Searching crystals of space group P4/mmm that contain silver for a specified elastic constant C33

Among 13 crystals of space group P4/mmm that contain silver, one with an elastic constant C33 of 157.7 GPa to within 3.0 GPa is sought. Candidates are calculated one after another, using EAM in LAMMPS 22 Jul 2025. The mean nearest-neighbour distance of each candidate is known from earlier calculations and is listed below.

```
candidate   mean nearest-neighbour distance (Å)
Al6CuAg                                   2.800
TiAg2Au                                   2.834
AlAg                                      2.859
CoCu6Ag                                   2.558
FeAgPd6                                   2.705
Ta2Al5Ag                                  2.756
TiAg3                                     2.886
NiCu4Ag2Pt                                2.601
Ag6AuPd                                   2.854
Cu5Ag                                     2.572
NiAg2Au4Pt                                2.758
Al5Ag3                                    2.860
CoCuAg2                                   2.720
```

Among crystals of space group P4/mmm that contain silver, a larger mean nearest-neighbour distance has in earlier results mostly gone with a lower elastic constant C33, and the choice is made accordingly. The first calculation, for FeAgPd6, gives 212.1 GPa. With the value too high, the next choice is TiAg3, whose mean nearest-neighbour distance of 2.886 Å is larger. The calculation gives 117.5 GPa. From the last two results, a linear estimate locates the target at a mean nearest-neighbour distance of about 2.809 Å. Al6CuAg, at 2.800 Å, is the closest candidate left and gives 140.8 GPa. The result is too low. The next candidate therefore has a smaller mean nearest-neighbour distance: Ta2Al5Ag, at 2.756 Å, which gives 100.8 GPa. Against the rule of thumb, Ta2Al5Ag lies further from the target than the previous candidate. The mean nearest-neighbour distance is therefore not the only factor, and the search goes on. With the value too low, the next choice is CoCuAg2, whose mean nearest-neighbour distance of 2.720 Å is smaller. The calculation gives 158.3 GPa. This lies within the tolerance, which identifies this crystal as the one sought.